### Target formation energy among crystals of three elements

It is to be determined which of 10 crystals of three elements reaches a formation energy of -2.34 eV/atom, with a tolerance of 0.10 eV/atom. The calculations are run one candidate at a time in MACE, with MACE-MPA-0+D3(BJ). From earlier calculations, the following values of mean nearest-neighbour distance are available for the candidates:

```
candidate  structure  mean nearest-neighbour distance (Å)
Si3SnO8         P3m1                                1.634
GaInSb2       Pmn2_1                                2.693
LaAlO3          Cmcm                                1.880
SiGeO4          P2_1                                1.672
HfSiC2          P3m1                                1.980
CdSnO3           R32                                2.121
MgZnSe2          R3m                                2.494
Bi3AsSe6          Cm                                2.794
LaTaO4          C2/c                                1.996
YAuO2       P6_3/mmc                                2.092
```

Among crystals of three elements, a larger mean nearest-neighbour distance has mostly been found together with a higher formation energy in earlier results. The choice of the next candidate was guided by this.

The first candidate is HfSiC2, for which -0.08 eV/atom is obtained.

With the result above the target, Si3SnO8 is calculated next, as its mean nearest-neighbour distance of 1.634 Å is smaller. This yields -2.49 eV/atom.

The linear estimate from the last two results is a mean nearest-neighbour distance of about 1.656 Å. The remaining candidate nearest to that is SiGeO4, at 1.672 Å, and it gave -2.40 eV/atom.

Since the result lies within the tolerance of the target, the search among the crystals is ended here, after three runs.